Which of 12 crystals of space group F-43m has a volume per atom of 11.402 Å³, within 0.400 Å³? To find out, we calculate the volume per atom with SevenNet-0+D3(BJ) in SevenNet, one candidate at a time. To guide the search, we can use the mean atomic mass of each candidate, which is already known and given in the table.

| candidate | mean atomic mass (u) |
|---|---|
| Rb2AlGaO4 | 41.5 |
| Hf5SiN8 | 73.8 |
| ZrSi5N8 | 24.6 |
| CsRbPtI6 | 130.5 |
| TiSiO4 | 23.3 |
| Ti5SiN8 | 27.1 |
| Li6PClO5 | 14.5 |
| Li6PIO5 | 21.5 |
| TaZnSbO6 | 51.6 |
| BaSrTiSnO6 | 48.8 |
| BaSrZrSnO6 | 53.1 |
| Li6PBrO5 | 17.9 |

Our choice was guided by earlier results for crystals of space group F-43m, which show that those with a higher mean atomic mass mostly also have a larger volume per atom.

Our first choice is Li6PClO5, with a calculated volume per atom of 10.613 Å³.

This is too low, so we next take a crystal with a higher mean atomic mass: Li6PBrO5, whose mean atomic mass is 17.9 u. It gives 10.832 Å³.

That lies below the target, so we move to Li6PIO5, which has a higher mean atomic mass of 21.5 u. The calculation gives 11.395 Å³.

That matches the target of 11.402 Å³, and so this crystal is the one sought. The search took three runs in total.